### Crystals that contain iridium: selection by density

A search was made among 16 crystals that contain iridium for a density of 18.5 g/cm³, within 0.4 g/cm³, with each candidate calculated in turn using r2SCAN in VASP. The mean atomic mass of each candidate was already known and is listed in the following table.

```
candidate              mean atomic mass (u)
ZrIr2MoSi2 (Pmn2_1)                  104.63
TaAlAgIr (F-43m)                     127.01
Ti2CoIrSb2 (P-4m2)                    98.40
Pt7IrSi8 (Pm)                        111.40
RhIr3Sb4Se4 (R3)                     123.54
PtIrSi (half-Heusler)                138.46
Mn6NiIr (P-6m2)                       72.57
Al3Ir (P6_3/mmc)                      68.29
NbIr3 (Cu3Au type)                   167.39
Ti2TaIrO8 (Pmmm)                      49.74
TiMnIrGe (F-43m)                      91.91
YIr (CsCl type)                      140.56
HfFeIr6 (Fm-3m)                      173.46
Ir5Sn7 (I4mm)                        149.34
CaIr2 (cubic Laves)                  141.51
CuIr (P-1)                           127.88
```

Earlier results for crystals that contain iridium showed that those with a higher mean atomic mass mostly had a higher density, and this guided the choice of candidates.

Al3Ir was calculated first, and its density was found to be 7.4 g/cm³.

The value lay below the target, so the search moved to a higher mean atomic mass. For HfFeIr6, with 173.46 u, the calculation gave 19.6 g/cm³.

By a linear estimate from the two latest results, the target corresponds to a mean atomic mass of about 163.98 u. The closest remaining candidate, NbIr3 at 167.39 u, yielded 18.7 g/cm³.

The value agreed with the target of 18.5 g/cm³, so this crystal was taken as the one sought.